Finding the share of Ni replaced by Ag that gives FeNiPt2 (P4/mmm) a chosen lattice parameter c

The question is at which share of Ni replaced by Ag the lattice parameter c of FeNiPt2 (P4/mmm) reaches 3.83 Å, within 0.01 Å. Calculations with MACE-MPA-0 in MACE 0.3.16 are used to answer it. The accessible settings are limited to 0, 33.3, 66.7 and 100 %.

The search begins at 33.3 %, which yields 3.77 Å.

The value so far falls short of the target. To find the direction, a second run is made at 100 %, which gives 3.87 Å.

The last two runs define a straight line that meets the target at roughly 73 %. The setting 66.7 % lies closest to this. It gives 3.83 Å.

With this value the target is reached within the tolerance. The search is complete.